Objective: find the strain along [100] under uniaxial stress at which the mean nearest-neighbour distance of Ba2Ru2N3F3 (Fmm2) reaches 2.220 Å within 0.001 Å. Each run is a PET-OMAD-S calculation in UPET. Runs are available only at the following settings: -1.6, -0.8, 0, +0.8 and +1.6 %.

At −1.6 %, the calculated value is 2.215 Å. As stretching a crystal usually moves its atoms apart, a value that is too low indicates on which side to continue. The next run uses 0 % and yields 2.220 Å. This meets the target within the tolerance, which concludes the search.